Question: at which biaxial strain in the (0001) plane does the minimum direct gap of InCuO2 (R-3m) reach 3.12 eV, within 0.01 eV? We answer it with calculations using PBE0 in the unnamed plane-wave code. Before these calculations, the structures had been relaxed with PBE. The available settings are 0, +0.75, +1.5 and +2.25 %. There are no runs at any other setting.

At 0 %, the result is 3.15 eV. We started at one end of the settings and landed too high. So the search continues on the only side left, with +0.75 %, giving 3.12 eV. This lies within the tolerance of the target, and the search is done.